The task was to determine the pressure that brings the minimum optical phonon frequency of SrZrO3 (cubic perovskite) to 99.2 cm⁻¹ within 0.6 cm⁻¹. I used rigid-ion Morse in LAMMPS for this. Please keep in mind that the runs are restricted to 0, 1.5, 3 and 6 GPa.

The calculation at 0 GPa, the first of the series, gave 93.0 cm⁻¹. 1.5 GPa was tried next, because the first run, made at the end of the range of settings, gave a value that was too low and left candidates on one side only. It gave 96.0 cm⁻¹.

The last two runs, joined by a straight line, suggest about 3.1 GPa. At 3 GPa, the nearest setting available, the result was 98.9 cm⁻¹. With this result the target is met within the tolerance, after three runs.